## Which of the crystals of three elements has the wanted volume per atom

Among 15 crystals of three elements, one is sought whose volume per atom lies within 0.9 Å³ of 21.0 Å³. Candidates are calculated one after the other, using PET-OMat-S+D3(BJ) in UPET 0.3.1.

The mean atomic mass of each candidate is already known and listed below.

| candidate | structure | mean atomic mass (u) |
|---|---|---|
| As2Te2Se | R3m | 96.80 |
| LaAlO3 | R-3c | 42.78 |
| Li2TiO3 | C2/c | 18.29 |
| Ca2PI | R-3m | 59.51 |
| CsKSe3 | Cm | 81.78 |
| Sn2SeS3 | P-3m1 | 68.76 |
| Al6GaSb7 | I-4m2 | 77.42 |
| Ga2SeS | P6_3mc | 62.62 |
| Zr3HfSe8 | P-3m1 | 90.33 |
| ScAl3N4 | Cm | 22.74 |
| Ca2AsI | P3m1 | 70.49 |
| TaSbBr8 | P2/m | 94.19 |
| MgAl2Se4 | R-3m | 56.31 |
| BeWO4 | F-43m | 42.81 |
| Na3PS4 | P-42_1c | 28.52 |

Earlier results for crystals of three elements show that a higher mean atomic mass mostly goes with a larger volume per atom. This guides the choice of candidates.

The first candidate is ScAl3N4. Its volume per atom comes out at 11.3 Å³. Below the target. The search turns to Ca2PI, whose mean atomic mass is 59.51 u, a higher value. Its result is 28.4 Å³. By a straight line through the last two results, the target lies at a mean atomic mass of about 43.60 u. Among those not yet calculated, BeWO4 is closest, with 42.81 u. Its result is 20.5 Å³. The search ends with this crystal, after three runs. Its result is within the tolerance.